Among 13 crystals that contain gallium, I look for one with a formation energy of −2.9224 eV/atom, allowing 0.1000 eV/atom either way. Each candidate is calculated separately with SevenNet-0 in SevenNet. Earlier calculations give the volume per atom of each candidate, listed in the table below.

| candidate | volume per atom (Å³) |
|---|---|
| GaIn5As2N4 (P31m) | 19.01 |
| GaCuSeS (Cc) | 20.76 |
| AlGa4As4P (R3m) | 23.10 |
| Lu3ScAl2Ga2O12 (R3) | 10.91 |
| Sc2AlGaO6 (R3) | 10.54 |
| GaIn6As7 (R3m) | 28.81 |
| Ga6BiPO14 (R3m) | 12.11 |
| Al3GaAs2P2 (Pm) | 22.18 |
| Al3GaIn2N6 (Cm) | 12.46 |
| AlGa3In2P6 (P3m1) | 22.59 |
| Al2Ga3Sb5 (R3m) | 30.18 |
| ScGaHgO4 (R3m) | 13.01 |
| AlGaIn2N4 (Aem2) | 13.46 |

I choose the next candidate using a trend from earlier results: in crystals that contain gallium, a larger volume per atom mostly comes with a higher formation energy.

1. I start with GaIn5As2N4, whose formation energy comes out as 0.1225 eV/atom.
2. Too high, so the next candidate should have a smaller volume per atom. I pick Sc2AlGaO6, with 10.54 Å³, which gives −2.9808 eV/atom.

With this crystal I have found the one with −2.9224 eV/atom, after two runs in all.